Using CP2K with PBE, several runs were made to find the biaxial strain in the (001) plane at which GaN (zinc blende) has a volume per atom of 11.974 Å³, allowing a difference of 0.010 Å³. No settings other than 0, +0.8, +1.6 and +2.4 % can be used in the calculations.

At 0 %, the first calculation gives 11.878 Å³. Because stretching a crystal usually gives it more volume, and the value at this point is too low, it makes sense to move to +1.6 %. This run gave 12.053 Å³. Drawing a straight line through the last two results puts the target at about +0.88 %. The closest available setting is +0.8 %, and there the value is 11.967 Å³. This is within the tolerance of the target, so the search ends here.